**Mean nearest-neighbour distance of ZrRu3C (Pm-3m) as a function of shear strain between [001] and [110]**

This search determines the shear strain between [001] and [110] that brings the mean nearest-neighbour distance of ZrRu3C (Pm-3m) to 2.1874 Å (tolerance 0.0004 Å). Each run is an SCAN calculation in VASP. Runs are available only at 0, +1.5, +3 and +4.5 %.

We begin at 0 % and obtain 2.1962 Å. With the first run at an end of the range and its result too high, the remaining candidates lie on one side. +3 % is run next and gives 2.1902 Å. From the last two runs, a straight line places the target at roughly +4.4 %, so the nearest available setting, +4.5 %, is run next and gives 2.1874 Å. The result matches the target of 2.1874 Å within the tolerance, so the search stops after three runs.